# Finding the shear strain between [001] and [110] that gives YN (rock salt) the band gap I want

Which shear strain between [001] and [110] brings the band gap of YN (rock salt) to 1.03 eV, within 0.01 eV, can be answered with HSE06 calculations in VASP, and that is what was done here. We can run the calculation at 0, +1.12, +2.25 and +3.38 % and at no other setting.

At 0 %, the first result is 1.09 eV. The first run used the setting at the very end of the range, and its result was too high, so the search continued with the settings on the only side left, beginning with +2.25 %. It gave 1.04 eV. That meets the target within the tolerance, so we can stop here.